The aim is to find the biaxial strain in the (001) plane at which CuAg2Sn (Pmm2) has an in-plane stress of 0.832 GPa, to within 0.200 GPa. Each run uses PET-OMAD-S in UPET 0.3.1. Results can be obtained at -1.6, -0.8, +0.8 and +1.6 %, but not at intermediate settings.

The search begins at −0.8 %, which gives −0.874 GPa. So far the result is too low. It is known that more stretching needs more tensile stress. The search therefore moves to +0.8 %, which gives 0.855 GPa. The search ends here, after two runs. The result is within the tolerance.